**Finding the biaxial strain in the plane normal to [001] that gives MgS (rock salt) a chosen volume per atom**

Here the biaxial strain in the plane normal to [001] serves as the setting to be tuned. The goal is a volume per atom of 17.4 Å³ for MgS (rock salt), within 0.1 Å³, as calculated with PBE in the unnamed code. Only the settings -2, -1, 0, +0.5, +2.5 and +3 % are accessible in the calculations.

The initial setting is 0 %. It gives 17.9 Å³.

It is known that stretching a crystal usually gives it more volume. With the current value too high, this fixes the side on which the next setting lies. The run at -2 % gave 17.4 Å³. The result meets the target of 17.4 Å³ within the tolerance. No further run is needed, and the search ends after two runs.